**Screening crystals that contain manganese for a target maximum lasting d-shell moment**

Which of 11 crystals that contain manganese has a maximum lasting d-shell moment of 3.99 μB, within 0.10 μB? The maximum lasting d-shell moment is calculated with PBEsol+DMFT in w2dynamics, one candidate at a time. The structures used here were relaxed with PBEsol in advance. The DMFT results are for the paramagnetic state at 600 K.

The maximum instantaneous d-shell moment of each candidate, known from earlier calculations:

\begin{tabular}{lrr}
\hline
candidate & structure & max. instantaneous moment of a d shell (μB) \\
\hline
Mn5CoSi6 & Immm & 2.169 \\
MnAl2Si & P6\_3/mmc & 1.825 \\
MnNi5 & Cmmm & 3.566 \\
MnGe & P2\_13 & 2.293 \\
MnNiF6 & R-3 & 3.080 \\
MnSe & NiAs type & 4.104 \\
MnInNiRh & Pmmm & 3.935 \\
MnCo & P4/mmm & 2.257 \\
MnSi2 & P4/mmm & 1.804 \\
Sr3MnN3 & P6\_3/m & 2.209 \\
Mn2Fe3Co & P-3m1 & 2.633 \\
\hline
\end{tabular}

Among crystals that contain manganese, a larger maximum instantaneous d-shell moment has mostly gone with a larger maximum lasting d-shell moment in earlier results, and the choice follows this.

Mn5CoSi6 is run first and yields 1.18 μB.

Too low, so next is MnInNiRh, with its larger maximum instantaneous d-shell moment (3.935 μB). It comes out at 3.83 μB.

The last two results, on a straight line, call for a maximum instantaneous d-shell moment near 4.042 μB. MnSe comes closest with 4.104 μB and gives 4.01 μB.

That matches the target of 3.99 μB, so this is the crystal sought. The search ends after three runs.